This section describes how I searched 12 crystals of space group R3 for a Debye temperature of 337.50 K (within 10.00 K), computing the Debye temperature for each candidate in turn with PBEsol in the unnamed code. The table below gives the volume per atom of every candidate, taken from earlier calculations.

```
candidate   volume per atom (Å³)
Si13Sn                    20.865
ScAlBi2O6                 12.983
KNaSb2O6                  14.552
La4Y2O9                   15.078
ScFeBi2O6                 12.923
Li7TaO6                    9.150
Sc2AlGaO6                 10.318
Mg6Se5S                   25.508
ZrTiZn2O6                 10.851
MgHf2ZnO6                 11.441
LaSc2GaO6                 11.869
LaScFeBiO6                12.755
```

To choose among the candidates, I relied on earlier results for crystals of space group R3: in these, the Debye temperature is mostly lower where the volume per atom is larger.

For the first candidate, LaScFeBiO6, the calculation gives 405.48 K. Because this is too high, I picked La4Y2O9 next, with a larger volume per atom (15.078 Å³). The calculation yields 336.36 K. The search therefore ends here, with this crystal as the one sought.